The aim was a volume per atom of 11.00 Å³ for MnFeCo2Ni4 (C2/m), within 0.01 Å³, by varying the strain along [001] under uniaxial stress. Calculations used PET-OMat-S in UPET 0.3.1. Only -3.6, -2.4, -1.2 and 0 % are available as settings for the runs.

We started at -3.6 %. This gives 10.94 Å³.
It is known that stretching a crystal usually gives it more volume. The result so far was too low, so the next setting was -2.4 %. This gave 11.00 Å³.
The search stops here, since the result matches 11.00 Å³ within the tolerance.